The aim is to find the pressure at which Al3InN4 (P-43m) has a band gap of 2.394 eV, within 0.008 eV. Each run is a PBEsol calculation in ABINIT. Before these calculations, the structures had been relaxed with PBE. A run can be set up at 0, 1.5, 3 and 4.5 GPa, but not at any other setting.

The search starts at 0 GPa. The result is 2.337 eV. An end setting was tried first, and the value it gave lies below the target. The remaining candidates are therefore all on one side. 1.5 GPa is next and yields 2.389 eV. This is within the tolerance. The search is complete.